At which biaxial strain in the (001) plane does the volume per atom of CoNiRuSi6 (Imm2) come to 13.855 Å³, to within 0.010 Å³? Calculations with PBE in VASP are used to find out. Permitted settings for the runs: -1, -0.5, 0, +0.5 and +1 %.

The first run, at 0 %, gives 13.725 Å³. So far the value is too low. It is known that stretching a crystal usually gives it more volume. The next setting is therefore +0.5 %, which gives 13.790 Å³. A straight line through the last two points meets the target at about +1.00 %, so the next run is at +1 %, the nearest available setting. It gives 13.849 Å³. This is within the tolerance, and the search ends.